The target is a density of 10.42 g/cm³ for Ga2Pt (antifluorite), with a tolerance of 0.01 g/cm³. We vary the biaxial strain in the (001) plane and calculate each setting with vdW-DF-cx in SIESTA 5.4.2. We can run the calculation at -0.8, 0, +0.8 and +1.6 %, and at no other setting.

We start at 0 % and obtain 10.39 g/cm³.

The result so far is too low, and stretching a crystal usually lowers its density. On that basis the search continues with -0.8 %, which returns 10.42 g/cm³. With 10.42 g/cm³ at -0.8 %, the target is met after two runs.